The search covers 11 crystals of three elements. The goal is a minimum direct gap of 3.8 eV, within 0.1 eV. One by one, candidates get a PBE+D3(BJ) calculation in GPAW 26.7.0. The crystal structures were relaxed beforehand with a different method, PBE. For each candidate, the table shows its known mean atomic mass.

| candidate | mean atomic mass (u) |
|---|---|
| Al2SbAs (R3m) | 62.66 |
| MgCd2Te3 (P3m1) | 105.32 |
| MgSiN2 (I-42d) | 20.10 |
| ZnSO4 (Pnma) | 26.91 |
| Mg3SiO5 (R3m) | 20.11 |
| AlGaS3 (R-3) | 38.58 |
| GaAlP2 (R3m) | 39.66 |
| Si2CN4 (Aea2) | 17.74 |
| MgZn3Te4 (Cm) | 91.36 |
| ZnTeO4 (Pnma) | 42.83 |
| LiNO3 (R-3c) | 13.79 |

Earlier results give a useful hint, at least for crystals of three elements. The mean atomic masses and minimum direct gaps mostly move in opposite directions. So a candidate with a higher mean atomic mass likely has a smaller minimum direct gap.

We start with MgCd2Te3. The result is 1.0 eV.

The result is below the target. We turn to a crystal with a lower mean atomic mass: ZnTeO4, at 42.83 u. Its result is 1.1 eV.

That is too low. So the next crystal should have a lower mean atomic mass. We pick Si2CN4, with 17.74 u. It gives 4.4 eV.

A linear estimate puts the ideal mean atomic mass at about 22.30 u. Among those left, Mg3SiO5 is nearest with 20.11 u. It gives 2.5 eV.

To bring the value up, we need a lower mean atomic mass. MgSiN2 has 20.10 u and gives 3.7 eV.

So the search has found its crystal. It took five runs.